Here is a search problem. For SiSn (C2/c), at which biaxial strain in the (001) plane does the density come to 4.39 g/cm³ within 0.01 g/cm³? The runs use PBE in VASP. The available settings are limited to -1, -0.5, 0, +0.5 and +1 %.

We start at 0 %. The result is 4.44 g/cm³.

So far the result is too high. Here it helps that stretching a crystal usually lowers its density. Following that, we move to +0.5 %, which gives 4.42 g/cm³.

Using a linear estimate through the last two points gives about +1.25 %. The nearest setting is +1 %, and there the value is 4.39 g/cm³.

This is within the tolerance, so the search ends here.